Here the target is a mean nearest-neighbour distance of 1.8867 Å for W2MoO9 (Cmmm), within 0.0030 Å, and the quantity we vary is the biaxial strain in the (010) plane. Calculations are done with PET-OMat-S in UPET 0.3.1. Keep in mind that calculations are available only at -4.5, -3, -1.5 and 0 %, so the answer has to be one of these settings.

The calculation at 0 % comes out at 1.9196 Å. So far the result is too high. Recall that stretching a crystal usually moves its atoms apart. Following that, we try −1.5 % next and obtain 1.9024 Å.

A straight line through the last two runs reaches the target at about −2.9 %. The nearest available setting is −3 %, which gives 1.8847 Å. This meets the target of 1.8867 Å within the tolerance, so no further runs are needed.